# Biaxial strain in the (001) plane as a control on the density of Ge2SnTe2Se (Imm2)

This section traces a search for the biaxial strain in the (001) plane at which the density of Ge2SnTe2Se (Imm2) equals 5.752 g/cm³, within 0.010 g/cm³, based on PBE calculations performed in VASP 6.6.1. No settings other than 0, +1.2, +2.4 and +3.6 % were considered in the runs.

A first calculation at 0 % gives a value of 5.835 g/cm³.

The current value is too high, and the physics offers a clear guide here: stretching a crystal usually lowers its density. Following this, the search turns to +2.4 %, where the value is 5.657 g/cm³.

From a linear estimate based on the last two runs, the target should lie near +1.1 %. A run at the nearest available setting, +1.2 %, gives 5.747 g/cm³.

That result is close enough to the target, so no further runs are needed. In total the search took three runs.